For Cd4Te3Se (P-43m), the biaxial strain in the (111) plane was sought at which the volume per atom equals 33.840 Å³, within 0.100 Å³. The answer was obtained from PET-OMAD-S calculations in UPET 0.3.1. No runs can be made at settings other than -3, -1.5, 0, +1.5 and +3 %.

The first run, at -1.5 %, gave 32.119 Å³. Because the result so far was too low and stretching a crystal usually gives it more volume, 0 % was chosen next. It gave 32.670 Å³. A straight line through the last two runs reaches the target at about +3.2 %. The nearest available setting, +3 %, was run next and gave 33.783 Å³. This agrees with the target of 33.840 Å³ within the tolerance. In total, three runs were made.